## Finding the thickness of a film with (110) faces for a set band gap in ZnO (zinc blende)

Runs with r2SCAN in VASP 6.6.1 determine the thickness of a film with (110) faces at which ZnO (zinc blende) has a band gap of 1.462 eV, within 0.010 eV. Only the settings 6.4, 8, 9.7 and 11.3 Å are available for this search.

The initial setting is 6.4 Å, and the result is 1.714 eV.

The first result, from a setting at the end of the range, lies above the target. The remaining settings all lie on one side, and the search picks 9.7 Å from them. This run returns 1.526 eV.

The direction is right, the step too small. The next run, at 11.3 Å, gives 1.468 eV.

This lies within the tolerance, so the search stops here.